# Screening crystals that contain sulfur by effective hole mass

Among 8 crystals that contain sulfur, we search for an effective hole mass of 0.29 mₑ, with a tolerance of 0.04 mₑ. The effective hole mass is calculated for one candidate after another, with PBE+D3(BJ) in VASP. The crystal structures were relaxed with PBE before these calculations. We already have the band gap for each candidate from earlier calculations. Here they are.

```
candidate          band gap (eV)
AuBS2 (I-42d)              1.348
Be4CdTe4S (Imm2)           2.146
NaLiS2 (P3m1)              1.163
Na2Li2Se3S (P3m1)          0.480
Na2Li2SeS3 (P3m1)          0.890
Na4GeCS6 (Cm)              1.292
MgZn4S5 (R3m)              2.152
NaLiSeS (P3m1)             0.649
```

The choice was guided by earlier results for crystals that contain sulfur. In that group, those with a larger band gap mostly have a smaller effective hole mass. The search begins with NaLiSeS. Its effective hole mass is 1.34 mₑ. That value is too high. We move to a larger band gap and take AuBS2, whose band gap is 1.348 eV. The result is 0.62 mₑ. Since the result is too high, we look for a larger band gap. Be4CdTe4S has 2.146 eV. Its result is 0.30 mₑ. This result is within the tolerance, so the search is over. This is the crystal we wanted.